We have 12 crystals of space group I-4 and want the one whose band gap is 2.3 eV, give or take 0.1 eV. Using LDA in GPAW 26.7.0, we compute the band gap candidate by candidate. For the structures, we relied on a prior relaxation with PBEsol. For each candidate we already know the mean atomic mass, shown in the table below.

| candidate | mean atomic mass (u) |
|---|---|
| Ga2CdS4 | 54 |
| In2CuAgS4 | 66 |
| In2HgS4 | 80 |
| WMoPb2O8 | 69 |
| Ga4InP5 | 55 |
| Zn5Te4Se | 92 |
| Ga4InSb5 | 100 |
| NaLiAsPN4 | 24 |
| KLi3H8N4 | 8 |
| AlGaCdS4 | 48 |
| MnGaInTe4 | 107 |
| HgAl2Se4 | 81 |

Among crystals of space group I-4, a higher mean atomic mass mostly goes with a smaller band gap, according to earlier results. That helps us pick the next candidate.

Starting with MnGaInTe4, we get 0.0 eV. That is too low, so next we take a crystal with a lower mean atomic mass: AlGaCdS4, whose mean atomic mass is 48 u. It gives 2.3 eV. So this is the crystal we wanted, and the search ends here.